At which biaxial strain in its plane does the ionisation energy of GeSnSe4 (single layer) reach 5.44 eV, within 0.03 eV? This is answered by calculations with PBEsol in GPAW. Calculations are available only at the following settings: -2.4, -1.2, 0, +1.2 and +2.4 %.

The search starts at 0 %. The result there is 5.74 eV. With the value above the target and no trend yet known, the next run is at -2.4 %. It yields 5.45 eV. This is within the tolerance, so the search ends.